Calculations with optPBE-vdW in VASP 6.6.1 are made, one candidate after another, to find which of 12 point defects in crystals that contain oxygen reaches a change in volume per atom of 3.490 % within 0.400 %. Listed below is the distance to the site's neighbours of each candidate, as found in earlier calculations.

```
candidate  crystal structure                      defect  mean distance to neighbours (Å)
SnO2                P4_2/mnm   Y-doped, cell of 24 atoms                            2.230
BaFeO3              P6_3/mmc  Co-doped, cell of 30 atoms                            1.930
GeO2                    Pbcn  Se-doped, cell of 24 atoms                            2.296
SiO2                   I-42d                    6.25% Fe                            1.796
CaSiO3      cubic perovskite  Bi-doped, cell of 40 atoms                            2.067
Y2ZnNiO6                 R-3  Cd-doped, cell of 40 atoms                            2.269
AlAgO2                Pna2_1   P-doped, cell of 32 atoms                            2.339
WO3                   P4/ncc  Te-doped, cell of 32 atoms                            1.926
Li3PO4                Pmn2_1  Br-doped, cell of 32 atoms                            2.282
ScVO4                 I4_1/a  In-doped, cell of 24 atoms                            2.105
ZnO                 wurtzite  Nb-doped, cell of 36 atoms                            2.005
InGaZnO4                 R3m  Cr-doped, cell of 28 atoms                            2.065
```

The selection is guided by a trend found earlier for point defects in crystals that contain oxygen: those with a larger distance to the site's neighbours tend to have a larger change in volume per atom. The first calculation concerns Nb-doped ZnO, and the result is 2.498 %. Being too low, this result points to a crystal with a larger distance to the site's neighbours. The choice falls on Cr-doped InGaZnO4 (2.065 Å), which yields −2.503 %. This runs counter to the guiding tendency: Cr-doped InGaZnO4 is further from the target than before. The distance to the site's neighbours accounts for the result only in part, and the search continues. A larger distance to the site's neighbours is called for, as the last value was too low. For P-doped AlAgO2, with a distance to the site's neighbours of 2.339 Å, the calculation gives 3.769 %. The search thus ends with this crystal, whose value matches the target of 3.490 % within the tolerance.